**Screening crystals that contain nitrogen for a given band gap**

Among 10 crystals that contain nitrogen, one with a band gap of 1.4 eV, within 0.1 eV, is sought. Calculations use r2SCAN+D3(BJ) in the unnamed plane-wave code, for one candidate at a time. These calculations start from structures relaxed beforehand with PBE.

Each candidate is listed below with its known mean atomic mass.

| candidate | mean atomic mass (u) |
|---|---|
| Nb3CN2 (P-6m2) | 53.1 |
| TiNb2N3 (C2/m) | 45.9 |
| GaInAsN (R3m) | 68.4 |
| Sc2AlInN4 (Cm) | 36.0 |
| ZrHfCN (Pmn2_1) | 73.9 |
| Sc4AlInN6 (C2) | 33.8 |
| GaIn2N3 (Cm) | 56.9 |
| Sc2AlN3 (C2/m) | 26.5 |
| ScAlN2 (C2) | 25.0 |
| HfTi4N5 (R-3m) | 44.0 |

Earlier work on crystals that contain nitrogen shows a trend. A higher mean atomic mass mostly comes with a smaller band gap. The next candidate is chosen with this in mind.

The search begins with GaIn2N3, which gives a band gap of 0.4 eV. Too low. The next candidate should have a lower mean atomic mass. Sc4AlInN6, at 33.8 u, gives 1.5 eV. This crystal meets the target of 1.4 eV. No more candidates need testing.